Sought is the share of Te replaced by Ge at which CdTe (wurtzite) has a maximum gap near the Fermi level of 1.45 eV (within 0.04 eV). Calculations with AK13 in VASP are used for this. Prior to these calculations, the structures were relaxed with r2SCAN. Runs may be carried out at 0, 5.56, 12.5 and 25 %, and at no other settings.

The search is started at 25 %, where 0.59 eV results. Too low a value was returned by the first run, made at an extreme setting. This left settings on a single side, of which 12.5 % was taken next. It gave 1.44 eV. Since the tolerance is satisfied, the search stops at this point, after two runs.